Which of the crystals with the Heusler structure has the wanted elastic constant C11: work so far

This search covers 11 crystals with the Heusler structure. The aim is an elastic constant C11 of 208.7 GPa, with a tolerance of 5.0 GPa, and the elastic constant C11 is computed with PET-OMAD-S in UPET 0.3.1 for one candidate at a time. The table below lists the mean nearest-neighbour distance of each candidate, taken from earlier calculations.

| candidate | mean nearest-neighbour distance (Å) |
|---|---|
| ScInAg2 | 2.89 |
| HfAlAu2 | 2.83 |
| Ga2CuIr | 2.60 |
| HfGaPd2 | 2.75 |
| Li2MgTl | 2.89 |
| VInFe2 | 2.55 |
| ScGaAg2 | 2.81 |
| ScAlAg2 | 2.82 |
| TiAlNi2 | 2.52 |
| LiAl2Rh | 2.59 |
| TiInAg2 | 2.83 |

Within crystals with the Heusler structure, earlier results link a larger mean nearest-neighbour distance to a lower elastic constant C11 in most cases. This relation shapes the choice of candidates. The first candidate is ScGaAg2, and its elastic constant C11 comes out as 97.1 GPa. Since the value is too low, we picked LiAl2Rh, which has a smaller mean nearest-neighbour distance of 2.59 Å. The result is 147.9 GPa. Too low. We therefore moved to a smaller mean nearest-neighbour distance and took TiAlNi2, with 2.52 Å. It yields 210.6 GPa. This crystal meets the target within the tolerance, so no further candidates were needed after three runs.